**Screening crystals of four elements for a wanted minimum direct gap**

The aim is to find which of 8 crystals of four elements has a minimum direct gap of 3.0 eV, within 0.1 eV. The minimum direct gap is calculated for one candidate at a time with LDA in GPAW. All structures used here had first been relaxed with r2SCAN. Each candidate's mean atomic mass is known in advance and is given in the following table.

| candidate | mean atomic mass (u) |
|---|---|
| Zr3SiGe2N8 (Pm) | 39.93 |
| Ga2TeSeS (Cc) | 75.62 |
| KAlSiO4 (P6_3) | 22.59 |
| La3Y3Ta2O14 (C2) | 57.70 |
| GaInTeSe (Ima2) | 97.78 |
| CdPbSeS (P6_3mc) | 107.66 |
| Rb4ZnHgCl8 (Pm) | 63.67 |
| Na2TaNbO6 (Fm-3m) | 41.58 |

Among crystals of four elements, a higher mean atomic mass has mostly come with a smaller minimum direct gap in earlier results. The search used this to decide which candidate to try.

KAlSiO4 is calculated first, with a result of 4.5 eV. Since the value is too high, the next candidate is La3Y3Ta2O14, with a higher mean atomic mass of 57.70 u. Its result is 3.8 eV. The last two results give a linear estimate of about 97.83 u for the mean atomic mass. Among the candidates left, GaInTeSe is closest with 97.78 u, and its result is 0.5 eV. A straight line through the last two results suggests a mean atomic mass near 67.42 u. Of those remaining, Rb4ZnHgCl8 (63.67 u) is closest, and it gives 2.9 eV. This crystal meets the target within the tolerance, which ended the search after four runs.